# Setting the biaxial strain in the (010) plane to hit a target density for GaInO3 (C2/m)

The density of GaInO3 (C2/m) should come to 5.991 g/cm³, within 0.020 g/cm³. I searched for the biaxial strain in the (010) plane that does this, using PBEsol in VASP 6.6.1. Keep in mind that the settings are limited to 0, +1.5, +3 and +4.5 %.

I started at 0 %. That gave 6.237 g/cm³.

The value is too high. From physics, stretching a crystal usually lowers its density. So the next run uses +3 %. The result is 5.988 g/cm³.

This lies within the tolerance of the target. The search took two runs.

Interpolating between runs, exactly 5.991 g/cm³ would be reached at about +2.96 %.